The aim was to identify the biaxial strain in the (010) plane at which Sb4Te5Se (Cm) has a strain normal to the plane of 0.76 %, within 0.07 %. To this end, r2SCAN+D3(BJ) calculations were carried out with VASP 6.6.1. No runs are possible at settings other than -1, -0.5, +0.5 and +1 %.

A first run at -0.5 % gave 0.36 %. The value obtained so far was too low. Since a crystal that is stretched in a plane usually gets thinner across it, the search moved to -1 %, which gave 0.72 %. The target of 0.76 % is thus met within the tolerance, and the search was concluded after two runs.